### Finding the pressure at which Ga4SbN3 (P3m1) reaches a target lattice parameter a

The task is to tune the pressure for Ga4SbN3 (P3m1) until its lattice parameter a is 3.173 Å, give or take 0.001 Å. Each run is a rev-vdW-DF2 calculation in VASP. Only 0, 0.5, 1 and 2 GPa can be used as settings.

First run: 0.5 GPa. Result: 3.186 Å. The value so far is too high. Since pressure usually shortens the lattice parameters, the next setting is 1 GPa. It gives 3.182 Å.

A straight line through the last two runs reaches the target at about 2.12 GPa. The nearest available setting is 2 GPa. It gives 3.174 Å. This is within the tolerance. The search ends after three runs.

Below are all the runs from above. They appear in the order in which they were made.

```
pressure (GPa)	a (Å)
0.5	3.186
1	3.182
2	3.174
```